# Data on GaN (P4_2/mnm): share of Ga replaced by Al and the resulting formation energy

This section records a search for the share of Ga replaced by Al that brings the formation energy of GaN (P4_2/mnm) to -1.64 eV/atom, with a tolerance of 0.05 eV/atom. All runs use LDA in the unnamed plane-wave code. Calculations are available only at the following settings: 0, 25, 50, 75 and 100 %.

At 75 %, the first run yields -1.42 eV/atom.

That exceeds the target, but one point alone does not indicate which way to go. A second run at 100 % gives -1.67 eV/atom.

The result agrees with the target of -1.64 eV/atom within the tolerance, so the search stops here.

Interpolated between the runs, the setting for exactly -1.64 eV/atom is about 97.0 %.